Finding the strain along [100] under uniaxial stress that gives Y3Sc2InN6 (P2/m) a target density

For Y3Sc2InN6 (P2/m), the density should come to 5.888 g/cm³, within 0.005 g/cm³. Calculations with PBEsol in VASP 6.6.1 determine the strain along [100] under uniaxial stress needed. Calculations are available only at the following settings: -1.5, -0.75, 0, +0.75 and +1.5 %.

At +1.5 %, the result is 5.859 g/cm³. The value so far is too low. Since stretching a crystal usually lowers its density, the next run moves to +0.75 %, which gives 5.885 g/cm³. That falls within the tolerance, which ends the search. It took two runs in total.